The task: find the strain along [100] under uniaxial stress at which ZrGeO4 (Cmmm) has a mean nearest-neighbour distance of 1.9352 Å, to within 0.0010 Å. Each run is a rigid-ion Morse calculation in LAMMPS 22 Jul 2025. Only the settings 0, +1, +2 and +3 % are available for runs.

The first run, at 0 %, gives 1.9200 Å.

So far the result is too low. We know that stretching a crystal usually moves its atoms apart, so we move to +1 % and get 1.9275 Å.

From the last two runs, a linear estimate puts the target at about +2.0 %. At +2 %, the nearest available setting, the result is 1.9353 Å.

That is close enough to 1.9352 Å, so we stop.